The aim is to find the share of Zn replaced by Mn that brings the lattice parameter c of Zn2CdO3 (Cm) to 7.954 Å, within 0.003 Å. This is done by a sequence of calculations with PBEsol in Quantum ESPRESSO 7.5. The settings open to calculation are restricted to 0, 8.33, 12.5 and 25 %.

A value of 7.976 Å results from the first run, at 12.5 %.

Because the value is too high and the direction of the required change is not yet known, a second calculation is performed at 8.33 %. The result is 7.954 Å.

Since this falls within the tolerance, the search is complete, two runs having been made.